We search 12 crystals that contain aluminium for a minimum direct gap of 0.6 eV, within 0.1 eV, calculating one candidate at a time with BLYP in VASP. The calculations use crystal structures that had already been relaxed with another method, r2SCAN. What we know beforehand is the mean atomic mass of every candidate, listed here:

```
candidate	mean atomic mass (u)
Al2In2As3P (Amm2)	67.4
LaYAl2O6 (I-42m)	37.8
LaAl2BiO6 (R32)	49.8
LaScAl2O6 (R32)	33.4
Al6AsN5 (P31m)	25.6
AlGaIn2P4 (Cm)	56.3
LaAl2BiO6 (I-42m)	49.8
Al7Sb3As4 (R3m)	61.0
LaAl2AsO6 (R32)	36.4
AlGaIn2P4 (R3m)	56.3
AlGaIn2N4 (R3m)	47.8
LaYAl2O6 (R32)	37.8
```

To decide which candidate to try, we rely on earlier results for crystals that contain aluminium, in which those with a higher mean atomic mass mostly have a smaller minimum direct gap.

We start with AlGaIn2P4 (Cm) and obtain a minimum direct gap of 1.2 eV. The value is too high. A higher mean atomic mass should help, so we take Al7Sb3As4, whose mean atomic mass is 61.0 u, and obtain 0.6 eV. We have therefore found the crystal in question and can stop here.